The aim is to find which of 13 crystals that contain aluminium has a density of 5.0 g/cm³, within 0.2 g/cm³. The density is calculated for one candidate at a time with r2SCAN in the unnamed plane-wave code. The table lists the mean atomic mass of the candidates, which is already available.

| candidate | structure | mean atomic mass (u) |
|---|---|---|
| Al5AsN4 | I-4 | 27 |
| Sc2AlRu | P4/mmm | 54 |
| Al2Ni3Pt3 | Fmmm | 102 |
| Al4SiSnO10 | Amm2 | 26 |
| AlIn4Sb5 | R3m | 110 |
| AlGaBiAs | R3m | 95 |
| ScAlGa2N4 | P-42m | 33 |
| AlRuBi2O6 | P4/mmm | 64 |
| AlCo | CsCl type | 43 |
| Al2GaInN4 | I-4 | 37 |
| Zr3Al2MoN2 | P3m1 | 56 |
| Al2NiPt | Heusler | 77 |
| Mg3Al2SnO8 | Cm | 27 |

For crystals that contain aluminium, earlier results indicate that the density is mostly higher when the mean atomic mass is higher. This rule guided the next choice.

The first candidate is AlRuBi2O6, with a density of 9.3 g/cm³.

The value is above the target, and Al4SiSnO10, with a lower mean atomic mass of 26 u, is tried next. It gives 4.3 g/cm³.

A straight line through the last two results puts the target at a mean atomic mass of about 31 u. Of the candidates left, ScAlGa2N4 comes nearest, with 33 u, and it gives 4.7 g/cm³.

From the last two results, a linear estimate gives roughly 38 u for the mean atomic mass. The candidate left that comes nearest is Al2GaInN4 (37 u). It gives 5.2 g/cm³.

The target is met by Al2GaInN4, with a value of 5.2 g/cm³.